Locating the target minimum direct gap in a screen of crystals that contain beryllium

We look for a crystal among 10 crystals that contain beryllium with a minimum direct gap of 1.753 eV, to within 0.100 eV. Each run covers one candidate, with LAK in VASP. Earlier calculations give the following mean nearest-neighbour distance for the candidates:

| candidate | structure | mean nearest-neighbour distance (Å) |
|---|---|---|
| BeTeO4 | I-4 | 1.6575 |
| LiBeSb | P6_3mc | 2.5663 |
| KBeSb | P6_3/mmc | 2.8605 |
| Be3CdSeS3 | Amm2 | 2.2284 |
| SrBe2N2 | I4/mcm | 1.8691 |
| BaBe2N2 | I4/mcm | 1.9188 |
| Be2C | antifluorite | 1.8704 |
| BeTe | zinc blende | 2.4765 |
| CaBe2N2 | I4/mcm | 1.8196 |
| BeO | rock salt | 1.8179 |

Among crystals that contain beryllium, a larger mean nearest-neighbour distance has mostly gone with a smaller minimum direct gap in earlier results, and the choice follows this.

1. Starting with Be2C, we obtain a minimum direct gap of 4.742 eV.
2. Since the value is too high, we pick BeTe, whose mean nearest-neighbour distance is larger at 2.4765 Å. The result is 4.075 eV.
3. This is too high, so next is a crystal with a larger mean nearest-neighbour distance: KBeSb, with 2.8605 Å. It gives 1.686 eV.

That matches the target of 1.753 eV, so this crystal is the one sought. The search ends after three runs.